## Finding the biaxial strain in the (0001) plane at which AlInO3 (R3) reaches a target volume per atom

We want a volume per atom of 11.53 Å³ for AlInO3 (R3), within 0.02 Å³. The setting to change is the biaxial strain in the (0001) plane. All runs are MACE-MPA-0 calculations in MACE. The choice is limited to 0, +0.75, +1.5 and +2.25 %. A run at a setting in between is not possible.

Our first calculation is at 0 %. It yields 11.15 Å³. From physics we know that stretching a crystal usually gives it more volume. The current value is too low, so we move to +0.75 %. The result is 11.28 Å³.

A linear estimate puts the target at about +2.19 %. We choose the nearest setting, +2.25 %. The run gives 11.52 Å³. The result lies within the tolerance of the target value. We stop.

The runs are summed up in the table that follows. They appear in the order in which they were made.

```
strain (%)  volume per atom (Å³)
0                          11.15
0.75                       11.28
2.25                       11.52
```